### Worked example: tuning the band gap of AlGaCu2Te4 (I-4) through the biaxial strain in the (001) plane

The task in this exercise is to find the biaxial strain in the (001) plane that brings the band gap of AlGaCu2Te4 (I-4) to 0.633 eV, to within 0.004 eV, using PBEsol as implemented in VASP 6.6.1. Calculations are available only at the following settings: -0.5, 0, +0.5 and +1 %.

At 0 %, the first result is 0.661 eV. Because the result is too high and one run gives no direction, we add a run at +0.5 %, which yields 0.633 eV. This is within the tolerance, so the search ends.